Finding the thickness of a film with (11-20) faces that gives CaLi4MgSi2 (R3m) a chosen surface energy

The aim is to find the thickness of a film with (11-20) faces at which CaLi4MgSi2 (R3m) has a surface energy of 0.761 J/m², within 0.001 J/m². The runs were made with PBEsol in VASP. Only the settings 4.5, 6.7, 9 and 11.2 Å are available for runs.

A first run is made at 11.2 Å. It gives 0.792 J/m².

The search began at the edge of the available settings, where the result came out too high. This leaves one direction open, and the run with 6.7 Å gives 0.758 J/m².

Since the results at 6.7 Å and 11.2 Å are on opposite sides of the target, a run at 9 Å, which lies in between, follows. It gives 0.761 J/m².

This meets the target of 0.761 J/m² within the tolerance, and no further runs are needed.